Which of 14 films with (110) faces has an ionisation energy of 5.0 eV, within 0.1 eV? To answer this, we calculated the ionisation energy of the candidates one at a time, with HSE06@PBE in GPAW. The geometries entering these calculations come from an earlier relaxation with PBE. Previous calculations provide the band gap for all candidates, which are summarised in the table that follows.

```
candidate        crystal structure                    film  band gap (eV)
K2BrCl(110)                 P4/mmm                   6.6 Å            5.7
ZnS(110)               zinc blende                   7.7 Å            3.5
SiSe2(110)                   I-42d                   8.5 Å            2.8
Cs2SnI4Br2(110)               Imm2                   6.9 Å            1.7
Li2O(110)             antifluorite                  14.7 Å            4.9
CaMgGe(110)           half-Heusler                   4.8 Å            0.9
CdSe(110)              zinc blende                   8.8 Å            2.1
In2AsP(110)                      –  8 Å, As at the surface            1.6
SnSeS(110)                    Imma                   5.4 Å            1.7
NaC(110)                  I4_1/acd                  12.0 Å            4.4
NaCl(110)                rock salt                  12.1 Å            5.6
HgTe(110)                        –  7 Å, Te at the surface            1.3
LiI(110)                         –  11 Å, I at the surface            4.5
In5Sb3P2(110)                    –  12 Å, P at the surface            0.6
```

Among films with (110) faces, a larger band gap has generally gone together with a higher ionisation energy in earlier results, so the search was steered accordingly.

1. We began with SnSeS(110) and obtained an ionisation energy of 6.4 eV.
2. With the value above the target, we moved to In5Sb3P2(110), whose band gap of 0.6 eV is smaller, and found 5.0 eV.

This is the crystal that was sought, so the search ended here after two runs.